We look for the pressure that brings the lattice parameter c of AgW (Cmmm) to 4.776 Å, within 0.004 Å, using EAM calculations in LAMMPS. The accessible settings are limited to 0, 2.5, 5 and 7.5 GPa.

At 0 GPa the first run gives 4.830 Å. The result so far is too high. As pressure usually shortens the lattice parameters, the search moves to 2.5 GPa, which yields 4.806 Å.

By a straight line through the last two points, the target lies at about 5.6 GPa. 5 GPa is nearest and gives 4.784 Å. The change was in the right direction but too small, so the next run is further on, at 7.5 GPa. It gives 4.763 Å. Result: no setting qualifies. The neighbours 5 GPa and 7.5 GPa bracket 4.776 Å without reaching the tolerance. 5 GPa is nearer, with 4.784 Å. On a straight line between them, 4.776 Å is reached at about 6.0 GPa.